## Which of the films with (11-20) faces has the wanted electron affinity?

Exercise: which of 12 films with (11-20) faces has an electron affinity of 3.717 eV, within 0.060 eV? The electron affinity is calculated with WC in GPAW, one candidate at a time. Before these calculations, the structures had been relaxed with PBE.

Earlier calculations give the band gap of each candidate. They are listed below.

| candidate | crystal structure | film | band gap (eV) |
|---|---|---|---|
| GaInAsN(11-20) | R3m | 3.8 Å | 1.780 |
| SnPb2SeS2(11-20) | P3m1 | 4.3 Å | 1.402 |
| AlGaPN(11-20) | R3m | 5.3 Å | 0.623 |
| Ga2SbAs(11-20) | R3m | 10.6 Å | 0.455 |
| ZnS(11-20) | wurtzite | 3.8 Å | 3.289 |
| AlInBiSb(11-20) | R3m | 9.2 Å | 0.635 |
| GaInSbAs(11-20) | R3m | 4.4 Å | 1.328 |
| GaIn2SbP2(11-20) | P3m1 | 4.3 Å | 1.542 |
| Pb2TeS(11-20) | R-3m | 8.9 Å | 1.169 |
| In2PN(11-20) | P3m1 | 9.7 Å | 0.332 |
| GaInBiAs(11-20) | R3m | 4.5 Å | 1.025 |
| CsRbH2(11-20) | R-3m | 11.0 Å | 2.022 |

What do earlier results tell us? For films with (11-20) faces, the electron affinity is mostly smaller when the band gap is larger. We pick candidates with this in mind. The first candidate is In2PN(11-20). Its electron affinity comes out as 4.720 eV. Too high. We move to a larger band gap and choose Pb2TeS(11-20) (1.169 eV). This gives 3.635 eV. A straight line through the last two results puts the target at a band gap of about 1.106 eV. Of the crystals left, GaInBiAs(11-20) comes nearest, with 1.025 eV. It gives 3.755 eV. The search ends here, since this crystal is the one we looked for.